To find the pressure at which ZnS (wurtzite) has a linear thermal expansion coefficient at 300 K of 1.8 ×10⁻⁶/K (within 0.3 ×10⁻⁶/K), I ran PET-OMAD-S calculations in UPET 0.3.1. The set of possible settings is fixed: 0, 2.5, 5 and 10 GPa.

At 2.5 GPa, the first calculation gives 5.2 ×10⁻⁶/K.

The value is above the target. With a single point the direction is unknown, so I tried 0 GPa next, which gives 8.5 ×10⁻⁶/K.

A linear estimate from the last two points puts the target near 5.1 GPa. The closest setting that can be run is 5 GPa, and it gives 4.0 ×10⁻⁶/K.

That moved toward the target without reaching it, so the next run is at 10 GPa. It gives 1.8 ×10⁻⁶/K.

This is within tolerance: 1.8 ×10⁻⁶/K at 10 GPa, against a target of 1.8 ×10⁻⁶/K, reached in four runs.